Using VASP with PBE, a series of runs is made to locate the shear strain between [001] and [100] at which the effective electron mass of GePbSeS (Pmn2_1) matches 0.21 mₑ to within 0.01 mₑ. Each structure had already been relaxed with PBEsol, and these calculations were performed on the resulting geometries. It should be borne in mind that the workflow permits runs at 0, +1.5, +3 and +4.5 % alone.

At 0 %, the starting point, the result is 0.15 mₑ. The first run was made at one end of the range of settings, and its value came out too low. Only settings on one side of it therefore remain, so +3 % was run next, giving 0.21 mₑ. That lies within tolerance of the target of 0.21 mₑ, and the search stops after two runs.